Task: find which of 11 crystals that contain arsenic has a band gap of 0.693 eV, within 0.060 eV. Band gap calculated one candidate at a time with HSE06@PBE in GPAW. Crystal structures were relaxed with PBE before these calculations. Candidates with their known mean atomic mass:

| candidate | mean atomic mass (u) |
|---|---|
| Al2GaB3As6 (Cm) | 50.5 |
| GaInAsP (Pmc2_1) | 72.6 |
| Al2GaAsN2 (P2_1) | 37.8 |
| Al2Ga4As3P3 (Cm) | 54.2 |
| AlGa7As8 (Cm) | 69.7 |
| AlGa4As4P (Cm) | 63.7 |
| Al4GaAs2P3 (Imm2) | 42.0 |
| Ga2AsP (Pmc2_1) | 61.3 |
| NbGeAsO6 (P312) | 37.4 |
| YGaAs2 (P3m1) | 77.1 |
| Al4Ga2Sb4AsP (P3m1) | 70.0 |

The choice of candidates relies on earlier results for crystals that contain arsenic, in which a higher mean atomic mass has mostly come with a smaller band gap.

Began with AlGa7As8, which gives 0.975 eV. Above target, so higher mean atomic mass next: YGaAs2, mean atomic mass 77.1 u, gives 0.731 eV. This is the crystal sought. Search closed.